### Finding the pressure that sets the static permittivity of TiO2 (Fd-3m)

For TiO2 (Fd-3m), the pressure is changed until the static permittivity is 7.1, within 0.1. All runs are done with PBE in VASP. Only the values 0, 1.5, 3 and 4.5 GPa can be sampled in the calculations.

The search begins at 0 GPa, which gives 7.5. Run one used the outermost setting, and the value came out too high. The remaining settings are all on one side. The search moved to 3 GPa. This run gave 6.8. The last two runs, joined by a straight line, point to about 1.7 GPa. At 1.5 GPa, the nearest available setting, the result is 7.1. This result lies close enough to the target of 7.1. The search stops after three runs.